### Searching among crystals of space group P4/mmm for a chosen volume per atom

The task is to find which of 13 crystals of space group P4/mmm has a volume per atom of 11.5 Å³, give or take 0.2 Å³. Each candidate is calculated in turn with MACE-MPA-0, using MACE 0.3.16.

We already know the mean atomic mass of all candidates. The table lists it.

| candidate | mean atomic mass (u) |
|---|---|
| Ba4Zr2HfSnO12 | 61 |
| Al2CoIr | 76 |
| AlNi6Ru | 60 |
| SrHf2SnO6 | 66 |
| NbPb2SbO6 | 73 |
| Ti4Au3Ir | 122 |
| Mn2AlAgO6 | 34 |
| Gd2YSbC | 107 |
| Al4Co2NiRh | 48 |
| CoNiP2 | 45 |
| FePt3 | 160 |
| BaHf2PbO6 | 80 |
| SrZr2SnO6 | 48 |

In earlier results for crystals of space group P4/mmm, the mean atomic mass and the volume per atom have mostly risen together, so that a higher mean atomic mass meant a larger volume per atom. The search follows this trend.

First in line is Ti4Au3Ir, with a result of 16.7 Å³. The last result lies above the target, which calls for a lower mean atomic mass. The candidate SrHf2SnO6, at 66 u, yields 14.2 Å³. This is too high, so the next candidate should have a lower mean atomic mass: Mn2AlAgO6, with 34 u. It gives 10.6 Å³. Following a straight line through the latest pair of results gives a mean atomic mass of about 42 u. At 45 u, CoNiP2 is the closest candidate left, and it gives 11.4 Å³. The value now falls within the accepted range around the target, so this is the crystal the search was after.